## Solution: choosing one of the crystals that contain oxygen by its band gap

Question: which of these 14 crystals that contain oxygen reaches a band gap of 4.850 eV, within 0.200 eV? I answer it by calculating candidates one by one with BLYP in VASP 6.6.1. Before these calculations, I relaxed the crystal structures with LDA. I use the known mean atomic mass of the candidates, given in the following table.

```
candidate           mean atomic mass (u)
RuSnPb2O6 (P4/mmm)                  73.0
NbSnPb2O6 (P4/mmm)                  72.2
Sr2ZrHfO6 (I4/m)                    54.1
Sr2ZrHfS2O4 (I4/m)                  57.3
SrAu2SnO4 (P-3m1)                   83.0
ZnAu2SnO4 (P-3m1)                   80.3
ScAlGaInO6 (R3)                     35.2
TiSnPb2O6 (P4/mmm)                  67.7
ScAl2GaO6 (R3)                      26.5
Ca2TaBiO6 (I4/m)                    56.6
Au2SnPbO4 (P-3m1)                   98.0
HfSnPb2O6 (P4/mmm)                  80.8
Ba2TaBiO6 (I4/m)                    76.1
Sr2ZrHfS4O2 (C2/m)                  60.5
```

I choose using a trend from earlier results for crystals that contain oxygen: where the mean atomic mass is higher, the band gap is mostly smaller.

First I calculate Au2SnPbO4: 0.000 eV.

The result is below the target. Next I try ScAlGaInO6, whose mean atomic mass is lower (35.2 u), and obtain 3.574 eV.

To bring the value up I need a lower mean atomic mass, so I calculate ScAl2GaO6 (26.5 u) and find 4.923 eV.

This crystal is the answer, and I need no further candidates.